To locate the share of Zn replaced by Cd at which Zn4SeS3 (Amm2) attains a lattice parameter c of 11.0272 Å within 0.0500 Å, we performed MACE-MPA-0 calculations in MACE at several settings. The setup permits computations at 0, 25, 50, 75 and 100 %, and no further settings are included in the series.

A first calculation at 50 % gives a value of 11.6906 Å. This value is too high, and since a single run does not show which way to go, a second run is made at 25 %. It gives 11.3386 Å. A straight line through the last two runs reaches the target at about 3 %. The nearest available setting is 0 %, and there the calculation gives 11.0600 Å. That is close enough to the target, so the search stops at this point, having taken three runs.